## Finding the pressure that gives Ga4Bi2SbP (I-42m) the wanted density

At which pressure does the density of Ga4Bi2SbP (I-42m) reach 6.489 g/cm³, within 0.010 g/cm³? To answer this, we ran PET-MAD-S 1.6+D3(BJ) calculations in UPET 0.3.1. The available runs cover 0, 0.5, 1, 1.5 and 2 GPa, and nothing in between or beyond.

The first run, at 0 GPa, gives 6.426 g/cm³. The value so far is too low. Since pressure raises the density, the next setting to try is 1 GPa, which gives 6.550 g/cm³.

A linear estimate from the last two runs points to about 0.51 GPa. We use 0.5 GPa, the closest setting available, and get 6.489 g/cm³. That is within the tolerance, so the search stops here.